Using PBEsol in VASP 6.6.1, I searched for the pressure at which In3BP4 (P-43m) has a change in volume per atom of −0.8 %, to within 0.1 %. The available runs cover 0.5, 1, 1.5 and 2 GPa and nothing in between.

The first run, at 0.5 GPa, gives −0.6 %. My first run used a setting at one end of the available range, and the value came out too high. That left only the settings on one side. I ran 1 GPa next, and it gave −1.2 %. I found no setting that works. 0.5 GPa and 1 GPa are neighbouring settings, and the target of −0.8 % lies between their results, but neither result is within the tolerance. The closer one is 0.5 GPa, at −0.6 %. A straight line between the two results reaches the target at about 0.67 GPa.